## Screening crystals of space group P6_3/mmc that contain indium for a target Debye temperature

Target: a Debye temperature of 377.4 K, within 10.0 K, among 12 crystals of space group P6_3/mmc that contain indium. Each candidate is calculated in turn using MACE-MPA-0 in MACE 0.3.16.

Listed below is the mean atomic mass of each candidate, known beforehand.

```
candidate  mean atomic mass (u)
Ti2In                      70.2
InCuO2                     52.6
In2CuSn3                  108.2
Ti2InB                     55.3
ZrInNi2                    80.9
AlInCu2O5                  38.8
Ti2InGe                    70.8
ScInO3                     41.6
InPb2N                    135.8
Hf2InN                    121.5
GaInO3                     46.5
Zn2AlInO5                  39.2
```

Earlier results suggest that, within crystals of space group P6_3/mmc that contain indium, the Debye temperature is mostly lower where the mean atomic mass is higher. This informs the next choice. A first calculation, for InPb2N, gives 123.3 K. The last result is too low, so a crystal with a lower mean atomic mass comes next: Ti2InB, at 55.3 u. It gives 411.5 K. A straight line through the last two results puts the target at a mean atomic mass of about 64.8 u. Of those left, Ti2In comes nearest (70.2 u) and gives 380.1 K. This crystal is the one sought, and the search ends.